We search 10 crystals of space group I-4m2 that contain nickel for a maximum atomic spin moment of 2.95 μB, within 0.08 μB, using PBEsol calculations in GPAW 26.7.0, one candidate after another. For each candidate, the mean nearest-neighbour distance was obtained in earlier calculations. The values are collected here.

| candidate | mean nearest-neighbour distance (Å) |
|---|---|
| Ni2PdPt | 2.602 |
| AlCoNiCu | 2.502 |
| CoNi2Pd | 2.532 |
| AlCoNiRu | 2.557 |
| Ni2AuPd | 2.632 |
| SrMnNiAs2 | 2.554 |
| AlCoNiRh | 2.550 |
| CoNi2Cu | 2.454 |
| MnFeNi2 | 2.475 |
| SrVNiAs2 | 2.570 |

For crystals of space group I-4m2 that contain nickel, the mean nearest-neighbour distance and the maximum atomic spin moment mostly move in opposite directions in earlier results, with a larger mean nearest-neighbour distance going with a smaller maximum atomic spin moment. The choice below follows this.

Starting with CoNi2Pd, the result is 1.82 μB. With the value below the target, MnFeNi2 is chosen for its smaller mean nearest-neighbour distance of 2.475 Å. It yields 2.93 μB. This crystal matches the target of 2.95 μB within the tolerance, so it is the one we were looking for.